### Finding a crystal with a chosen minimum direct gap among crystals that contain sulfur

We look for a crystal among 9 crystals that contain sulfur whose minimum direct gap is 0.30 eV, to within 0.07 eV. Each candidate is calculated in turn with LDA, using GPAW. These calculations start from structures that had previously been relaxed with PBE. To guide the choice, the table below gives the known mean atomic mass of every candidate.

| candidate | mean atomic mass (u) |
|---|---|
| Na2Ta2S3O3 (R3) | 55.21 |
| Al4Te2SeS (Pm) | 59.27 |
| Pb2SeS (P4mm) | 131.36 |
| Pb2TeS (P4/mmm) | 143.51 |
| AlGaIn2S6 (R3) | 51.87 |
| ZrHfS4 (Pmmn) | 66.33 |
| Li2GeS3 (Cc) | 30.45 |
| GeS2 (I-42d) | 45.58 |
| MgZn3S4 (P-43m) | 43.59 |

The choice of candidates is guided by earlier results for crystals that contain sulfur, in which a higher mean atomic mass mostly came with a smaller minimum direct gap.

For AlGaIn2S6, the first crystal calculated, the result is 0.60 eV. That is above the target, so we choose Al4Te2SeS, whose mean atomic mass of 59.27 u is higher. It gives 1.45 eV. Contrary to the rule of thumb, Al4Te2SeS lies further from the target than before. So the mean atomic mass does not decide alone, and we go on. Since the value is too high, the next candidate is Pb2SeS, with a higher mean atomic mass of 131.36 u. Its result is 0.30 eV. It matches the target of 0.30 eV within the tolerance, and the search stops after three runs.